At which pressure does the lattice parameter b of Ta2NbAl12W (Pmmm) come to 7.338 Å, within 0.010 Å? Calculations with PBEsol in the unnamed plane-wave code answer the question. A run is possible at 0, 5, 10 and 20 GPa, and at no setting in between or beyond.

We start at 5 GPa and obtain 7.537 Å. Because the value is too high and pressure usually shortens the lattice parameters, the search chooses 10 GPa next. That run returns 7.466 Å. A straight line through the two latest runs hits the target at roughly 19.0 GPa. At 20 GPa, the nearest available setting, the result is 7.345 Å. That matches the target of 7.338 Å within the tolerance, and the search ends after three runs.

All runs mentioned above appear in the table below, from first to last.

| pressure (GPa) | b (Å) |
|---|---|
| 5 | 7.537 |
| 10 | 7.466 |
| 20 | 7.345 |